Which of 15 films with (11-20) faces has an electron affinity of 4.0 eV, within 0.1 eV? The electron affinity is calculated for one candidate at a time, with PBEsol in GPAW.

For each candidate, earlier calculations provide the band gap. These values are given in the table.

```
candidate	crystal structure	film	band gap (eV)
BaMgC2O6(11-20)	R-3m	7.5 Å	3.8
CaMgTe2(11-20)	P3m1	9.5 Å	2.5
Zn4SeS3(11-20)	P3m1	3.8 Å	2.9
HfTeO(11-20)	P3m1	5.3 Å	1.1
Pb2SeS(11-20)	P3m1	8.4 Å	0.7
ScTlSe2(11-20)	R-3m	3.9 Å	2.0
KSr2AsI2(11-20)	P-6m2	9.0 Å	0.8
SiSnC2(11-20)	R3m	6.6 Å	0.4
MgS2(11-20)	R-3m	7.9 Å	1.1
MgGeSe3(11-20)	R3c	9.9 Å	0.9
ZnSiO3(11-20)	R3m	6.3 Å	2.8
Ga3AsP2(11-20)	P3m1	5.8 Å	0.3
CdSiCS(11-20)	P3m1	8.3 Å	0.6
Ga2InSbAs2(11-20)	P3m1	4.2 Å	1.3
Si(11-20)	P6_3/mmc	5.7 Å, H-capped	2.1
```

We choose candidates using a trend in earlier results for films with (11-20) faces. In these, the electron affinity is mostly smaller when the band gap is larger. The first candidate is ScTlSe2(11-20). Its electron affinity comes out at 3.6 eV. The result is below the target. The next choice is Ga2InSbAs2(11-20), with a smaller band gap of 1.3 eV. It gives 3.8 eV. By a linear estimate, the target needs a band gap of about 0.6 eV. Among the remaining crystals, CdSiCS(11-20) is closest at 0.6 eV. Its result is 4.1 eV. This matches the target of 4.0 eV. The search stops with this crystal.